Calculations in VASP with LDA are used here. They should find the biaxial strain in the (0001) plane at which Sc4InN5 (R-3m) reaches a density of 5.336 g/cm³, within 0.020 g/cm³. Only a limited set of settings is available. It consists of -2, -1, 0, +1 and +2 %.

Run one is at 0 %. It yields 5.411 g/cm³. We know that stretching a crystal usually lowers its density. The current value is too high. This points to +1 % as the next setting. The result is 5.332 g/cm³. That is close enough to 5.336 g/cm³. The search stops after two runs. For exactly 5.336 g/cm³, interpolation between runs gives about +0.95 %.